Which of the crystals that contain magnesium has the wanted longitudinal speed of sound

Among 11 crystals that contain magnesium, we look for one whose longitudinal speed of sound is 8.78 km/s, to within 0.06 km/s. Each candidate is calculated separately with PBE+D3, using SIESTA. Earlier calculations provide the mean nearest-neighbour distance of every candidate, which we collect here.

| candidate | structure | mean nearest-neighbour distance (Å) |
|---|---|---|
| MgTe | rock salt | 2.97 |
| RbMgF3 | cubic perovskite | 2.24 |
| MgSe | rock salt | 2.75 |
| CaMgGe | half-Heusler | 2.92 |
| Rb2CaMgF6 | Fm-3m | 2.27 |
| Mg2SeS | R3m | 2.49 |
| Mg4TeSe3 | P-43m | 2.62 |
| MgZnAl4O8 | F-43m | 1.94 |
| MgTe | zinc blende | 2.80 |
| MgHgS2 | P-4m2 | 2.48 |
| Mg2CdHg2S5 | I-4m2 | 2.50 |

The choice is guided by what earlier results show for crystals that contain magnesium. Within this group, a larger mean nearest-neighbour distance mostly comes with a lower longitudinal speed of sound. For Rb2CaMgF6, the first crystal we calculate, the longitudinal speed of sound is 5.31 km/s. We are below the target, and a crystal with a smaller mean nearest-neighbour distance comes next: MgZnAl4O8, at 1.94 Å. Its result is 8.80 km/s. Since this falls within the tolerance, this crystal is the answer, found after two runs.